Picking one of the films that contain iodine by its electron affinity

The goal is to find which of 10 films that contain iodine has an electron affinity of 3.897 eV, within 0.090 eV. The electron affinity is calculated with HSE06 in VASP 6.6.1, one candidate at a time. These calculations start from structures that had already been relaxed with PBE. The next table shows one value per candidate. It is the band gap, taken from earlier calculations.

\begin{tabular}{lrrr}
\hline
candidate & crystal structure & film & band gap (eV) \\
\hline
TlI(001) & rock salt & 10.7 Å & 3.2 \\
LiI(10-10) & wurtzite & 4.0 Å & 5.7 \\
Cu2HgI4(101) & I-42m & 5.6 Å & 2.4 \\
Cu3I2Br(100) & Imm2 & 4.2 Å & 3.2 \\
Li2HIO(001) & Pnma & 6.6 Å & 4.9 \\
BiSeI(010) & Pnma & 6.3 Å & 2.1 \\
Na3ICl2(10-10) & P-3m1 & 11.0 Å & 4.1 \\
Sr2H3I(11-20) & P-3m1 & 10.6 Å & 3.1 \\
ScSnSe2I(100) & I-4m2 & 9.0 Å & 2.1 \\
CuI(10-10) & wurtzite & 14.9 Å & 2.8 \\
\hline
\end{tabular}

Among films that contain iodine, a larger band gap mostly goes with a smaller electron affinity. This is known from earlier results. It helps us choose the next candidate.

1. For the first run, I chose Cu3I2Br(100). Its calculated electron affinity is 2.459 eV.
2. This result is too low. So the next candidate should have a smaller band gap. I chose BiSeI(010), with a band gap of 2.1 eV. It gives 3.937 eV.

The target of 3.897 eV is met within the tolerance. The search over crystals took two runs.